The maximum zone-centre phonon frequency without LO shift of crystals that contain arsenic: looking for a target value

Which of 11 crystals that contain arsenic has a maximum zone-centre phonon frequency without LO shift of 400.8 cm⁻¹, within 10.0 cm⁻¹? To find out, the maximum zone-centre phonon frequency without LO shift was calculated for one candidate after another with MACE-MPA-0 in MACE 0.3.16. The table below lists the volume per atom of each candidate, taken from earlier calculations.

```
candidate   structure  volume per atom (Å³)
NaMg4As2P      P4/mmm                 24.24
AlGa4SbAs4         Cm                 24.72
Cr2AsP         Pmn2_1                 13.45
Li5TiAs2N      P4/mmm                 13.94
MgGeAsN          P3m1                 18.21
Al5As4P         I-4m2                 22.81
In3B2As3P2        R3m                 21.98
YAlAs2           P3m1                 28.53
TaAg2AsO6         R-3                 11.55
HfTa3As2C2       P3m1                 14.59
Al5SbAs4          R3m                 24.45
```

Earlier results for crystals that contain arsenic show that those with a larger volume per atom mostly have a lower maximum zone-centre phonon frequency without LO shift, and this was used to guide the choice of candidates. The first candidate is Al5SbAs4, and its maximum zone-centre phonon frequency without LO shift comes out as 357.2 cm⁻¹. The value is below the target, so the next candidate has a smaller volume per atom. This is Al5As4P (22.81 Å³), which gives 403.7 cm⁻¹. Since this is within the tolerance, the search ended here with the crystal that was being looked for, having needed two runs.